Selecting among crystals of space group I4/mmm that contain indium by maximum zone-centre phonon frequency without LO shift

This section looks for one among 9 crystals of space group I4/mmm that contain indium with a maximum zone-centre phonon frequency without LO shift of 234.50 cm⁻¹, within 10.00 cm⁻¹. Candidates are calculated one at a time with PBEsol in the unnamed code. The table below lists the volume per atom of each candidate. These values come from earlier calculations.

| candidate | volume per atom (Å³) |
|---|---|
| Nb8In | 17.9 |
| InNiSn | 19.1 |
| InNi3 | 12.5 |
| YIn4N5 | 13.0 |
| InAg4Sn2Sb | 22.8 |
| InPd4Sn2Sb | 20.2 |
| InNi2Cu | 12.8 |
| V2In | 15.5 |
| YSc2InN4 | 12.4 |

Earlier work on crystals of space group I4/mmm that contain indium gives a rule. A larger volume per atom mostly means a lower maximum zone-centre phonon frequency without LO shift. The search follows this rule.

The first candidate is InAg4Sn2Sb. Its maximum zone-centre phonon frequency without LO shift comes out as 149.43 cm⁻¹. This lies below the target. A crystal with a smaller volume per atom is tried next: InPd4Sn2Sb, at 20.2 Å³. The result is 167.91 cm⁻¹. The value is too low. So the search moves to a smaller volume per atom. The next candidate is Nb8In (17.9 Å³), which gives 230.76 cm⁻¹. The value is close enough to 234.50 cm⁻¹. This crystal is therefore the answer.